Calculations in UPET with PET-OMAD-S are used here. They should find the strain along [001] under uniaxial stress at which GeO2 (rutile) reaches a mean nearest-neighbour distance of 1.8703 Å, within 0.0010 Å. We may pick from -1.5, -0.75, 0, +0.75 and +1.5 %. No other setting can be run.

At 0 %, the first run gives 1.8835 Å. Here the result is too high. It is known that stretching a crystal usually moves its atoms apart. Following this, we try -0.75 %. It yields 1.8770 Å. Draw a straight line through the last two results. It hits the target at about -1.52 %. We run the nearest setting, -1.5 %, and get 1.8707 Å. It meets the tolerance. In total the search took three runs.